### Controlling the mean nearest-neighbour distance of TaVN2 (P-6) with the share of V replaced by Nb

The task is to find the share of V replaced by Nb that gives TaVN2 (P-6) a mean nearest-neighbour distance of 2.0790 Å within 0.0050 Å. Each run is a MACE-MPA-0 calculation in MACE. Only 0, 33.3, 66.7 and 100 % are available as settings for the runs.

The first run is at 66.7 % and gives 2.0357 Å. Too low, and one result says nothing about the direction. The next run, at 0 %, gives 1.9853 Å.

The last step went the wrong way, so the next run is at 100 %, on the other side. It gives 2.0807 Å. That result is within the tolerance of the target, which ends the search.

For reference, this is the full list of runs, in the sequence they were carried out:

```
share replaced (%)  mean nearest-neighbour distance (Å)
66.7                                             2.0357
0                                                1.9853
100                                              2.0807
```